# Locating a wanted formation energy among crystals that contain silver

The task is to find which of 13 crystals that contain silver has a formation energy of -1.1353 eV/atom, to within 0.0800 eV/atom. Calculations with PBE in Quantum ESPRESSO give the formation energy of one candidate at a time.

For every candidate, the mean atomic mass is available beforehand and appears in the table below.

| candidate | structure | mean atomic mass (u) |
|---|---|---|
| InAgS2 | I-42d | 72 |
| LiAgF3 | R3c | 34 |
| MnFeAgO4 | Imma | 40 |
| CdAg2Sn | P3m1 | 112 |
| AgSe3N | R3c | 72 |
| Cu2Ag3PdSn2 | Pm | 99 |
| AgBi2 | P6/mmm | 175 |
| Co2AgRh | P3m1 | 82 |
| AgRu2W | Heusler | 123 |
| Co2CuAg | P-6m2 | 72 |
| Cs4Ag2BiSb | Amm2 | 135 |
| CsAgF2 | R-3m | 70 |
| ScAg2 | I4/mmm | 87 |

Among crystals that contain silver, a higher mean atomic mass mostly goes with a higher formation energy, as earlier results show. The search uses this to pick candidates.

A calculation for InAgS2, the first candidate, yields -0.4442 eV/atom.

Too high, so we pick a crystal with a lower mean atomic mass. The choice is MnFeAgO4, at 40 u, which gives -1.1047 eV/atom.

At -1.1047 eV/atom, MnFeAgO4 lies close enough to -1.1353 eV/atom, and two runs complete the search.